Using SIESTA 5.4.2 and AM05, we sought the biaxial strain in the (0001) plane at which the volume per atom of Ga3InSb2As2 (P3m1) comes to 27.6 Å³, with a tolerance of 0.1 Å³. No setting other than 0, +0.8, +1.6 and +2.4 % can be run.

At +2.4 %, the starting value is 28.6 Å³. +0.8 % is run next, because the value is too high and stretching a crystal usually gives it more volume. It gives 27.9 Å³. From a straight line through the last two runs, the estimate is +0.11 %. The run at 0 %, nearest to it, gives 27.6 Å³. The result is within tolerance, which ends the search after three runs.